# YAl4BN6 (P3m1): finding the pressure that gives a chosen lattice parameter a

The task is to find the pressure that gives YAl4BN6 (P3m1) a lattice parameter a of 3.11 Å, to within 0.01 Å. The lattice parameter a is calculated with PET-OMat-S in UPET 0.3.1. The settings open to calculation are 0, 3, 6 and 12 GPa.

The search starts at 0 GPa, where the value is 3.15 Å. The value so far is too high. It is known that pressure usually shortens the lattice parameters. The next setting is therefore 3 GPa, on the side this points to. It gives 3.13 Å. The last two runs define a straight line. It meets the target at roughly 6.0 GPa, so the next run is at 6 GPa. The value is 3.11 Å. This lies within the tolerance. The search ends here.